Searching among crystals of space group P4/nmm for a given maximum zone-centre phonon frequency without LO shift

Which of 13 crystals of space group P4/nmm has a maximum zone-centre phonon frequency without LO shift of 179 cm⁻¹, within 20 cm⁻¹? We calculate the maximum zone-centre phonon frequency without LO shift for one candidate at a time, using PBEsol in VASP. We start from values found in earlier calculations. The following table gives the volume per atom for each candidate.

| candidate | volume per atom (Å³) |
|---|---|
| NaAlSi | 20.535 |
| MgGaN | 12.457 |
| NaCaSb | 33.923 |
| CuMo | 13.669 |
| ZrAg | 19.369 |
| MgAuP | 17.581 |
| KCdP | 25.032 |
| CaLiSb | 24.352 |
| TaNbN | 12.854 |
| CsCdP | 28.695 |
| LiBeP | 12.754 |
| LaCuSb2 | 24.009 |
| RbCdP | 26.726 |

Earlier results for crystals of space group P4/nmm show that those with a larger volume per atom mostly have a lower maximum zone-centre phonon frequency without LO shift. We use this to guide the choice. We begin with CuMo. Its maximum zone-centre phonon frequency without LO shift comes out as 281 cm⁻¹. The value is above the target. We therefore choose MgAuP, which has a larger volume per atom of 17.581 Å³, and obtain 338 cm⁻¹. The result for MgAuP moved away from the target, against the rule of thumb. So the volume per atom is not all that matters. The search goes on. We are above the target, so the next crystal should have a larger volume per atom. LaCuSb2 fits, with 24.009 Å³, and gives 179 cm⁻¹. The result lies within the tolerance, so we have found the crystal we wanted after three runs.